**The mean nearest-neighbour distance of GaInSb2 (P3m1) as a function of biaxial strain in the (10-10) plane**

For GaInSb2 (P3m1), which biaxial strain in the (10-10) plane brings the mean nearest-neighbour distance to 2.6412 Å, give or take 0.0020 Å? We find out by running LDA in CP2K 2026.2. Only the settings -3.6, -2.4, -1.2 and 0 % can actually be computed here.

We start at 0 % and get 2.6746 Å. The current value is too high. From physics, stretching a crystal usually moves its atoms apart, so the search moves on to -1.2 %. The result is 2.6569 Å. From a linear estimate, the target should lie near -2.3 %. The closest setting available is -2.4 %, giving 2.6424 Å. That is within the tolerance, so the search ends here after three runs.